At what biaxial strain in the (10-10) plane does the mean nearest-neighbour distance of SiO2 (P6_222) reach 1.5885 Å, to within 0.0010 Å? We answer this with calculations using rigid-ion Morse in LAMMPS. Only the settings -2.4, -1.2, 0, +1.2 and +2.4 % are open to calculation, so the search proceeds over this list alone.

A first calculation at 0 % yields 1.6012 Å. At this stage the value is too high. It is known that stretching a crystal usually moves its atoms apart, and so the setting -2.4 % should bring the value closer to the target. The run gives 1.5891 Å. Since this is close enough to the target of 1.5885 Å, no further runs are needed.